This section asks which biaxial strain in the (001) plane gives Zn5NiCu4 (P4/mmm) a strain normal to the plane of -2.9 %, within 0.3 %. Each run is a PET-OMat-S calculation in UPET 0.3.1. We can run calculations at -1.6, -0.8, +0.8 and +1.6 %, and at no other settings.

A first calculation at -1.6 % yields 2.8 %. So far the value is too high. Since a crystal that is stretched in a plane usually gets thinner across it, the next run moves to the side that this points to, with +0.8 %, and gives -1.4 %. From a linear estimate based on the last two runs, the target lies at about +1.66 %. Running at +1.6 %, the nearest available setting, yields -2.9 %. With the result inside the tolerance around the target of -2.9 %, the search is complete.